Finding a crystal with the right density of states near the Fermi level among films that contain titanium

Among 10 films that contain titanium, we are looking for one with a density of states near the Fermi level of 0.8 states/eV per atom, within 0.1 states/eV per atom. We compute the density of states near the Fermi level for one crystal after another, using PBE in Quantum ESPRESSO.

Here is the mean nearest-neighbour distance for each candidate, known from earlier calculations:

```
candidate      crystal structure                     film  mean nearest-neighbour distance (Å)
TiAg(0001)                     –   9 Å, Ag at the surface                               2.8214
TiAs(11-20)             P6_3/mmc                    9.1 Å                               2.4996
Hf2TiCN2(010)               Imm2                    4.5 Å                               2.1621
TiGa3(100)                I4/mmm                    5.7 Å                               2.7088
Ti2N(001)               I4_1/amd                   11.1 Å                               2.0567
Zr2TiC3(001)                Immm                    9.7 Å                               2.1831
ZrTiN2(110)               P4/mmm                   11.1 Å                               2.1645
Ti3NbN4(110)              P4/mmm                    6.5 Å                               2.0624
HfTiMo2(001)                   –  10 Å, Hf at the surface                               2.6692
Zr4TiC5(100)                C2/m                    9.5 Å                               2.1712
```

Earlier results give a useful rule for films that contain titanium: where the mean nearest-neighbour distance is larger, the density of states near the Fermi level is mostly higher as well. We let this guide the choice. We start with Ti3NbN4(110), and its density of states near the Fermi level comes out as 0.4 states/eV per atom. This is below the target. The next crystal is TiAs(11-20), whose mean nearest-neighbour distance of 2.4996 Å is larger. It gives 0.8 states/eV per atom. So this crystal is the one we wanted, and we are done.